We wanted to find the strain along [100] under uniaxial stress at which the uniaxial stress of Li4NbO4 (I4/m) came to 1.090 GPa, within 0.200 GPa, and answered this with PET-MAD-S 1.6 calculations in UPET. Only -3, -1.5, +1.5 and +3 % were open to calculation, so the answer had to be chosen from among these values.

The search started with a run at -1.5 %, which gave -1.034 GPa. At this stage the value was too low. It is known that more stretching needs more tensile stress. The search therefore continued with +1.5 %, and the result was 1.150 GPa. This fell within the tolerance, so the search was complete after two runs. Interpolating between the runs, exactly 1.090 GPa would have been reached at about +1.42 %.